Which of the 11 crystals of space group Immm that contain oxygen has a bulk modulus of 177 GPa, to within 4 GPa? Calculations with PBE in the unnamed plane-wave code answer this, taking one candidate at a time.

Values of formation energy for the candidates, from earlier calculations:

```json
[
  {"candidate": "GeSnO4", "formation energy (eV/atom)": -1.55},
  {"candidate": "Mg3Cd2O5", "formation energy (eV/atom)": -1.95},
  {"candidate": "Li2Ag2SO", "formation energy (eV/atom)": -0.85},
  {"candidate": "HfSi3O8", "formation energy (eV/atom)": -2.64},
  {"candidate": "Zr2HfO6", "formation energy (eV/atom)": -3.36},
  {"candidate": "Mg3Zn2O5", "formation energy (eV/atom)": -2.12},
  {"candidate": "Si3SnO8", "formation energy (eV/atom)": -2.22},
  {"candidate": "Zr3HfO8", "formation energy (eV/atom)": -3.39},
  {"candidate": "Si3GeO8", "formation energy (eV/atom)": -2.32},
  {"candidate": "TiVW2O8", "formation energy (eV/atom)": -2.31},
  {"candidate": "Zr2NbO6", "formation energy (eV/atom)": -2.97}
]
```

Among crystals of space group Immm that contain oxygen, a higher formation energy has in earlier results mostly gone with a lower bulk modulus. The choice of candidates follows this rule. The first candidate is Si3SnO8, with a bulk modulus of 232 GPa. Since the value lies above the target, GeSnO4 is chosen for its higher formation energy of -1.55 eV/atom. It yields 179 GPa. This crystal is the one sought, and the search ends after two runs.